Calculations with rev-vdW-DF2 in CP2K were used to find at which biaxial strain in the (001) plane the volume per atom of NaInO (P4/mmm) came to 17.56 Å³, within 0.05 Å³. The runs were restricted to the following settings: -1, 0, +1 and +2 %.

At 0 %, the starting point, the result was 17.24 Å³. The value so far was too low. Since stretching a crystal usually gives it more volume, the next run used +2 %, which gave 17.87 Å³.

The straight line through the two most recent results crossed the target near +1.0 %. At +1 %, the nearest available setting, the result was 17.55 Å³. The result lay within the tolerance around the target of 17.56 Å³, so no further run was made.